We look for the pressure at which InSbS4 (Cmmm) has a lattice parameter b of 8.422 Å, within 0.030 Å, and run PET-OMAD-S calculations in UPET to find it. For this question, the data set offers runs at 0, 2, 4, 6 and 8 GPa and nowhere else.

The first run, at 0 GPa, gives 8.829 Å.

The current value is too high, and pressure usually shortens the lattice parameters. The search therefore continues with 2 GPa, where it finds 8.661 Å.

A linear estimate from the last two runs puts the target near 4.8 GPa. We run at 4 GPa, the closest setting available, and obtain 8.529 Å.

Drawing a straight line through the last two results, we expect the target at about 5.6 GPa. The run at 6 GPa, the nearest option, yields 8.417 Å.

With this result inside the tolerance, the search is complete.